**Which of the crystals of space group P2/m that contain nitrogen has the wanted density?**

Which of 10 crystals of space group P2/m that contain nitrogen has a density of 11.957 g/cm³, within 0.200 g/cm³? We calculate the density for one candidate at a time with PET-OMat-S in UPET 0.3.1. The mean atomic mass of each candidate is already known and is listed below.

```
candidate  mean atomic mass (u)
GaAlN2                    31.18
ZrHfTi2N4                 52.68
NaScZn4N4                 38.55
HfWMo2N4                  76.28
HfNb2MoN4                 64.53
ZrNb7N8                   53.35
Cr2WMoN4                  54.98
Y3Sc2AlN6                 38.97
Li4YNbN4                  26.56
ZrNbMo2N4                 54.01
```

Among crystals of space group P2/m that contain nitrogen, a higher mean atomic mass has mostly gone together with a higher density in earlier results. This helps us decide which candidate to try. We start with Li4YNbN4, which gives 4.217 g/cm³. To bring the result up, we choose HfWMo2N4, whose mean atomic mass is higher at 76.28 u. The calculation gives 12.027 g/cm³. This crystal meets the target of 11.957 g/cm³ within the tolerance, which ends the search after two runs.